Density of states near the Fermi level across crystals that contain tungsten

Goal: find, among 9 crystals that contain tungsten, a crystal whose density of states near the Fermi level is 0.42 states/eV per atom within 0.03 states/eV per atom. Calculations use revTPSS in VASP 6.6.1, one candidate at a time. The geometries used here come from an earlier relaxation with r2SCAN.

Below, each candidate with its mean atomic mass, which is known beforehand.

\begin{tabular}{lr}
\hline
candidate & mean atomic mass (u) \\
\hline
Nb3WMo2C3 (P3m1) & 77 \\
TaWMoP3 (Amm2) & 92 \\
NbWSi2Ge2 (C2/m) & 80 \\
NbW3 (Cu3Au type) & 161 \\
TiWSiGe (Pmm2) & 83 \\
TiAl6W (C2/m) & 49 \\
NbCo6W (P4/mmm) & 79 \\
CoPtW2 (Pmm2) & 155 \\
WMoSiC (Pmm2) & 80 \\
\hline
\end{tabular}

Guiding the choice: in earlier results for crystals that contain tungsten, those with a higher mean atomic mass mostly had a higher density of states near the Fermi level. The search starts with NbW3, whose density of states near the Fermi level comes out at 1.45 states/eV per atom. The result lies above the target, so the search moves to a lower mean atomic mass. TiAl6W, at 49 u, gives 0.23 states/eV per atom. A linear estimate from the last two results places the target near a mean atomic mass of 66 u. The closest remaining candidate is Nb3WMo2C3 (77 u), which gives 0.37 states/eV per atom. The linear estimate from the last two results is a mean atomic mass of about 87 u. Of the crystals left, TiWSiGe, at 83 u, is nearest, and it gives 0.42 states/eV per atom. TiWSiGe meets the target with 0.42 states/eV per atom, after four runs.